**Density of crystals of space group C2: search for a target value**

Calculations with PBE in VASP were made, one candidate at a time, to find which of 12 crystals of space group C2 had a density of 14.0 g/cm³ within 0.1 g/cm³. Each candidate's mean atomic mass, known beforehand, is given in the table below.

\begin{tabular}{lr}
\hline
candidate & mean atomic mass (u) \\
\hline
Si3Sn4 & 79.87 \\
Al11Cu5 & 38.41 \\
B3P & 15.85 \\
Al3B2As & 29.58 \\
Al5As & 34.97 \\
AlGa2InB4P8 & 35.77 \\
SeS & 55.52 \\
GaInO2 & 54.14 \\
Ga2SnSe & 84.28 \\
Au4Rh5Ru7 & 125.62 \\
Zn4Se3S & 66.31 \\
CaMg3Si4O12 & 20.87 \\
\hline
\end{tabular}

The choice was guided by earlier results for crystals of space group C2, in which a higher mean atomic mass mostly went with a higher density. The calculation for Si3Sn4, taken first, gave 5.2 g/cm³. This was too low, so a crystal with a higher mean atomic mass came next: Au4Rh5Ru7, whose mean atomic mass was 125.62 u. It gave 14.0 g/cm³. This crystal met the target within the tolerance, so the search ended here.